Calculations with PBEsol in VASP locate the biaxial strain in the (10-10) plane that brings the volume per atom of InTlN2 (P3m1) to 16.43 Å³, within 0.03 Å³. The runs are restricted to -1, 0, +1 and +2 %.

The first run, at +1 %, gives 16.60 Å³. The result is too high, and because stretching a crystal usually gives it more volume, the correction points toward 0 %. The run there gives 16.43 Å³. This is within the tolerance of the target, and the search ends.